We determine, through calculations with PBE+D3(BJ) in SIESTA, the share of In replaced by Al at which the density of GaIn3Sb2As2 (Pmm2) equals 5.1 g/cm³ within 0.1 g/cm³. Because the runs could be performed only at 0, 33.3, 66.7 and 100 %, the search for the wanted value is restricted to these settings.

At 100 %, the initial run gives 4.3 g/cm³.

With the first run at a limit of the range and its value too low, the search could move in one direction only. It turned next to 33.3 %, and the result was 5.1 g/cm³.

This lies within the tolerance, so the search ends here.